**Which share of I replaced by Br gives GeI2 (single layer) the ionisation energy we want**

Here's the question. At what share of I replaced by Br does the ionisation energy of GeI2 (single layer) reach 5.784 eV, within 0.030 eV? We answer it with PBEsol calculations in GPAW. We can't pick any setting we like. We can run at 0, 50, 75 and 100 %, and only there.

We start at 75 %. That gives 6.094 eV. That's too high. One run doesn't tell us which way to go. So we try 100 % next. It gives 6.370 eV. A linear estimate from the last two runs says about 47 %. Closest available is 50 %. It gives 5.906 eV. That step went the right way, but not far enough. So we go further, to 0 %. We get 5.769 eV. This one is within the tolerance. So we are finished. It took four runs. Interpolated between the runs, the setting for exactly 5.784 eV is about 5.5 %.

Here is the full list of runs, in the order they were done.

| share replaced (%) | ionisation energy (eV) |
|---|---|
| 75 | 6.094 |
| 100 | 6.370 |
| 50 | 5.906 |
| 0 | 5.769 |